Crystals of space group P4/mmm that contain oxygen: search for a crystal with the required effective electron mass

Among 9 crystals of space group P4/mmm that contain oxygen, a crystal with an effective electron mass of 0.755 mₑ (tolerance 0.020 mₑ) was sought. Each candidate was calculated in turn with PBEsol in VASP.

Earlier calculations had given the following values of band gap for the candidates.

| candidate | band gap (eV) |
|---|---|
| La2ScInO6 | 1.84 |
| Ba2HfGeO6 | 1.72 |
| Ba3ZrHf2O9 | 3.27 |
| Sc2ZrPbO6 | 0.85 |
| Ba2SrZr3O9 | 3.15 |
| AlPb2SbO6 | 1.02 |
| Li5AgSO2 | 2.47 |
| YBi2ClO4 | 1.29 |
| SrLi2TaNbO7 | 1.58 |

For crystals of space group P4/mmm that contain oxygen, earlier results indicated that the effective electron mass was mostly larger where the band gap was larger. The search made use of this.

Run one was done for La2ScInO6 and gave 0.704 mₑ. Since the value fell short of the target, Li5AgSO2 was chosen for its larger band gap of 2.47 eV. The result was 0.750 mₑ. This crystal matched the requirement, and the search ended after two runs.